Search over pressure for NiPtSi2 (Pmc2_1), target lattice parameter c 5.3360 Å within 0.0060 Å, using PBE in SIESTA 5.4.2. The settings are limited to 0, 5, 10 and 15 GPa.

At 0 GPa the result is 5.4205 Å. Value too high. Because pressure usually shortens the lattice parameters, the search moves to 5 GPa. Result: 5.3704 Å. A straight line through the last two runs reaches the target near 8.4 GPa. The nearest available setting is 10 GPa, which gives 5.3338 Å. This is within tolerance, and the search ends after three runs.